**Finding the biaxial strain in the (001) plane that gives ZrI4 (C2/c) a chosen density**

In this example we search for a value of the biaxial strain in the (001) plane. At that value, the density of ZrI4 (C2/c) should be 5.242 g/cm³, give or take 0.009 g/cm³. We use PBE+D3(BJ) in VASP 6.6.1 for every run. Keep in mind that only a few settings are available. They are -2.25, -1.5, -0.75 and 0 %.

Our starting point is 0 %. There the calculation gives 5.063 g/cm³. The current value is too low. Here the physics helps, since stretching a crystal usually lowers its density. The next setting is therefore −1.5 %. It gives 5.186 g/cm³.

From the last two runs, a linear estimate gives about −2.18 %. The nearest available setting is −2.25 %. It yields 5.247 g/cm³. This value lies within the tolerance. The search ends after three runs.

The next table repeats each run from the steps above. The rows follow the order of the runs.

```
strain (%)  density (g/cm³)
0                     5.063
−1.5                  5.186
−2.25                 5.247
```